Tuning the bulk modulus of WSi2 (I4/mmm) by pressure

Goal: the pressure at which the bulk modulus of WSi2 (I4/mmm) reaches 224.9 GPa, within 2.0 GPa. Calculations use PET-OMAD-S in UPET. The available settings are 0, 2.5, 5 and 10 GPa. No others can be run.

Starting point: 0 GPa. Result: 214.5 GPa. Run one was at an extreme setting. The value was below the target. Only one direction is left to search. 2.5 GPa was tried next. Result: 225.3 GPa. This is within the tolerance. The search ends here. Exactly 224.9 GPa corresponds to about 2.41 GPa, interpolated between runs.